For SrSe (rock salt), the shear strain between [001] and [110] giving a minimum direct gap of 2.43 eV within 0.01 eV is located with LDA calculations in VASP. Results can be obtained at 0, +1.2, +2.4 and +3.6 % and at no intermediate or additional settings.

The first run, at 0 %, gives 2.48 eV. The opening run at the outermost setting gave too high a value. The search was accordingly continued on the only side left, with +2.4 %, for which 2.43 eV was obtained. The target of 2.43 eV is thus met within the tolerance, and the search is concluded after two runs.